In this protocol the strain along [111] under uniaxial stress is varied until the volume per atom of ZnS (zinc blende), calculated with WC in Quantum ESPRESSO, matches 19.269 Å³ within 0.020 Å³. Within the present set of calculations, the setting can take only the values -2, -1, 0, +1 and +2 %, and values in between are not accessible.

At 0 %, the starting point of the search, the result is 19.311 Å³.

As the current result is too high and stretching a crystal usually gives it more volume, the search continues on the side this indicates, with -1 %. That run gives 19.211 Å³. Since -1 % and 0 % are adjacent settings whose results bracket the target of 19.269 Å³, and neither result falls within the tolerance, the search closes without success. The best available choice is 0 %, at 19.311 Å³, and the straight line joining the two results meets the target at about -0.4 %.